# Search over biaxial strain in the (001) plane for a given density of ZrCS (C2/m)

Task: set the biaxial strain in the (001) plane so that the density of ZrCS (C2/m) is 4.95 g/cm³, within 0.01 g/cm³. Method: PBE. Program: GPAW. The choice of setting is limited to -2, -1, 0, +1 and +2 %.

First run at +1 %. Result: 4.88 g/cm³.

The value so far is too low. Since stretching a crystal usually lowers its density, the next setting is 0 %. It gives 4.95 g/cm³.

This is within the tolerance. The search ends.